A screen of crystals of space group R-3m for a chosen Fermi velocity

The question was which of 11 crystals of space group R-3m had a Fermi velocity of 4.87 ×10⁵ m/s, within 0.20 ×10⁵ m/s. We calculated the Fermi velocity one candidate at a time, with LDA in FLEUR. A prior relaxation with PBE supplied the crystal structures. Each candidate came with a known mean atomic mass, shown below.

| candidate | mean atomic mass (u) |
|---|---|
| InCd3 | 113.0 |
| HfMoC2 | 74.6 |
| ZrCuN2 | 45.7 |
| Ti2CO | 30.9 |
| Hf2CO | 96.2 |
| Zr2CO | 52.6 |
| NbVC2 | 42.0 |
| ZrHfC2 | 73.4 |
| TaNbC2 | 74.5 |
| FeNi | 57.3 |
| CoPd | 82.7 |

We relied on a trend seen in crystals of space group R-3m. Where the mean atomic mass was higher, the Fermi velocity was mostly higher too. The next candidate was picked on that basis.

1. A first calculation on Zr2CO gave a Fermi velocity of 6.42 ×10⁵ m/s.
2. Above the target. A crystal with a lower mean atomic mass was needed. We took Ti2CO (30.9 u), which gave 4.48 ×10⁵ m/s.
3. From the last two results, a straight line pointed to a mean atomic mass near 35.3 u. We took NbVC2, whose mean atomic mass was 42.0 u. It gave 4.77 ×10⁵ m/s.

With 4.77 ×10⁵ m/s, NbVC2 was close enough to 4.87 ×10⁵ m/s. The search used three runs.